### The formation energy of crystals that contain lanthanum: a screening

This search goes through 10 crystals that contain lanthanum to find a formation energy of -2.054 eV/atom, within 0.060 eV/atom. We calculate the formation energy with optPBE-vdW in VASP for one crystal at a time. We start from the mean atomic mass of each candidate, which the table gives:

```json
[
  {"candidate": "La2BiTe (I4_1/amd)", "mean atomic mass (u)": 153.60},
  {"candidate": "La2MnNiO6 (R-3)", "mean atomic mass (u)": 48.74},
  {"candidate": "LaScAu2O4 (C2/m)", "mean atomic mass (u)": 80.23},
  {"candidate": "La2PN (P4/nmm)", "mean atomic mass (u)": 80.70},
  {"candidate": "CaLa2MnO6 (R-3)", "mean atomic mass (u)": 46.88},
  {"candidate": "LaAlAu2O4 (C2/m)", "mean atomic mass (u)": 77.98},
  {"candidate": "La2AsN (P4/nmm)", "mean atomic mass (u)": 91.69},
  {"candidate": "LaInAu2O4 (C2/m)", "mean atomic mass (u)": 88.96},
  {"candidate": "La2BiN (P4/nmm)", "mean atomic mass (u)": 125.20},
  {"candidate": "La2MnZnO6 (R-3)", "mean atomic mass (u)": 49.41}
]
```

Earlier results for crystals that contain lanthanum guide the search. In these crystals, the formation energy is mostly higher when the mean atomic mass is higher. We begin with La2BiTe and obtain -1.381 eV/atom. The result lies above the target. We therefore turn to La2BiN, whose mean atomic mass of 125.20 u is lower, and obtain -1.371 eV/atom. Here the rule of thumb fails: La2BiN moves away from the target, which shows that the mean atomic mass is only part of the picture. A lower mean atomic mass should bring the value down, so we try La2AsN (91.69 u) and find -1.483 eV/atom. This is too high, so the next candidate has a lower mean atomic mass: La2MnZnO6, with 49.41 u. It gives -2.837 eV/atom. A linear estimate from the last two results points to a mean atomic mass near 73.86 u. The closest remaining candidate is LaAlAu2O4 (77.98 u), which yields -2.079 eV/atom. With this result, the search has found the crystal it needs.